Matching a target band gap in MgZn2O3 (P-3m1) by varying the biaxial strain in the (0001) plane

The question here is at which biaxial strain in the (0001) plane the band gap of MgZn2O3 (P-3m1) reaches 1.78 eV, within 0.02 eV. We answer it with PBE+D3(BJ) calculations in Quantum ESPRESSO. We were able to run the calculations at 0, +1.5, +3 and +4.5 %, and at no other settings.

At 0 %, the starting point, the result is 1.97 eV. Since the value from the first run is too high and that run already used the end of the range, every remaining candidate lies on one side. The next candidate, +1.5 %, gives 1.89 eV.

From a straight line through the latest two values, the target falls at roughly +3.6 %. Running the nearest setting, +3 %, gives 1.78 eV. This is within the tolerance, and the search ends with three runs in total.